**SiO2 (I4_1/amd): setting the band gap by strain along [100] under uniaxial stress**

The aim is to find the strain along [100] under uniaxial stress at which the band gap of SiO2 (I4_1/amd) reaches 6.84 eV, to within 0.01 eV. Calculations with r2SCAN in VASP are used for this. Before the calculations, the structures were relaxed using PBE. The choice of setting is confined to -2.4, -1.6, -0.8 and 0 %.

Starting at 0 % gives 6.67 eV. The first run used a setting at one end of the available range, and its value was too low. Only settings on one side therefore remain, and the next is -1.6 %, which gives 6.78 eV.

By a linear estimate the target lies at about -2.47 %. The nearest setting is -2.4 %, and it returns 6.83 eV. That meets the target of 6.84 eV within the tolerance, and the search stops after three runs.